Which of these 11 crystals of space group Fmmm reaches a formation energy of -0.5696 eV/atom, within 0.0200 eV/atom? Candidates are calculated singly with r2SCAN in the unnamed plane-wave code.

Known beforehand is the mean atomic mass of every candidate:

| candidate | mean atomic mass (u) |
|---|---|
| Cr2Pd3Pt3 | 126.1 |
| HfMoSi | 100.8 |
| TaMo2 | 124.3 |
| ZrMoSi | 71.8 |
| W3Mo2 | 148.7 |
| Fe2Co3Pt3 | 109.2 |
| Ta2W3 | 182.7 |
| Ta3W2 | 182.1 |
| TiMoSi | 57.3 |
| Mn3CuO4 | 36.5 |
| Rb2P3 | 52.8 |

Guide: in earlier results for crystals of space group Fmmm, the formation energy is mostly higher where the mean atomic mass is higher. The search begins with Mn3CuO4, giving -1.5266 eV/atom. The result is below the target, so we move to a higher mean atomic mass and take W3Mo2, at 148.7 u. Result: 0.0038 eV/atom. Linear estimate from the last two results: a mean atomic mass of about 106.7 u. The closest remaining candidate is Fe2Co3Pt3, at 109.2 u. It gives -0.2180 eV/atom. By a straight line through the last two points, the target needs a mean atomic mass near 46.6 u. Rb2P3, with 52.8 u, is closest among the rest and yields -0.5743 eV/atom. Its value matches -0.5696 eV/atom within the tolerance, so this is the crystal looked for.